The pressure that gives ZrSi2GeO8 (C2/m) a chosen volume per atom

The search varies the pressure until the volume per atom of ZrSi2GeO8 (C2/m) matches 9.515 Å³ within 0.010 Å³, using rigid-ion Morse in LAMMPS. Only the settings 0, 2, 4, 6 and 8 GPa are available for this search.

The search begins at 0 GPa, which yields 9.639 Å³.
So far the result is too high, and pressure lowers the volume per atom. The next run therefore uses 2 GPa and yields 9.574 Å³.
A straight line through the two latest results meets the target near 3.8 GPa. The closest available setting is 4 GPa, which gives 9.512 Å³.
The value falls within the tolerance of the target, which ends the search.